# Pressure and the lattice parameter a of InCu (R-3m): locating a target value

We want the lattice parameter a of InCu (R-3m) to be 3.10 Å, within 0.01 Å. The question is which pressure gives this. Calculations with PBE in VASP 6.6.1 answer it. Only the following settings can be computed: 0, 5, 10, 15 and 20 GPa.

Start with 0 GPa. The calculation returns 3.19 Å. The value so far is too high. We know that pressure usually shortens the lattice parameters. So the next setting is 10 GPa, on the side this points to. It gives 3.04 Å. A straight line through the last two runs reaches the target at about 6.0 GPa. The nearest setting available is 5 GPa. It gives 3.10 Å. This value is close enough to the target of 3.10 Å. The search stops here.